I looked for a crystal with a density of 4.6 g/cm³, within 0.1 g/cm³, among 11 crystals that contain selenium, working through them one at a time with PBE in VASP. I started from the known mean atomic mass of each candidate, listed in the table below.

| candidate | structure | mean atomic mass (u) |
|---|---|---|
| AsSe4 | I4/m | 78.2 |
| Cs2NdSe | P4/mmm | 122.3 |
| MgSe | Cm | 51.6 |
| Sc2As3Se3 | I4/mmm | 68.9 |
| InSe5 | P6/mmm | 84.9 |
| ZnBe2Se3 | P6mm | 53.4 |
| Be2SeO4 | I-4 | 23.0 |
| Sn2AsSe | P4/mmm | 97.8 |
| Nb2PdSe5 | P1 | 85.9 |
| MgGeSe2 | P4/mmm | 63.7 |
| Zr2SeS2 | P4/mmm | 65.1 |

Among crystals that contain selenium, a higher mean atomic mass has mostly gone with a higher density in earlier results, which helped decide which candidate to try.

1. For Be2SeO4, the first one I calculated, the result was 3.7 g/cm³.
2. This was too low, which called for a higher mean atomic mass. I chose MgSe at 51.6 u, and the result was 3.2 g/cm³.
3. Contrary to the rule of thumb, MgSe took the value further from the target, which shows that the mean atomic mass does not decide everything. The search went on nonetheless. Since the result was below the target, I moved to Nb2PdSe5, with a higher mean atomic mass of 85.9 u, and got 4.0 g/cm³.
4. A linear estimate from the last two results gives a mean atomic mass of roughly 111.6 u, so I took Cs2NdSe, the nearest of those left at 122.3 u, and got 4.6 g/cm³.

This is therefore the crystal the search was meant to find, reached after four runs.